For GaIn3N4 (Cm), the volume per atom should reach 14.2 Å³, within 0.1 Å³. The task is to find the share of In replaced by Sc at which this happens. Each run is a PBE calculation in VASP. The set of possible settings is 0, 33.3, 66.7, 83.3 and 100 %, and no others can be run.

At 83.3 %, the first run gives 13.5 Å³. This is too low. One result is not enough to tell which way to change the setting. I therefore tried 33.3 %, which gives 14.6 Å³.

Following a straight line through the last two points, the target lies near 51 %. The next run is therefore at 66.7 %. It gives 14.2 Å³. This value is close enough to 14.2 Å³. No further runs are needed.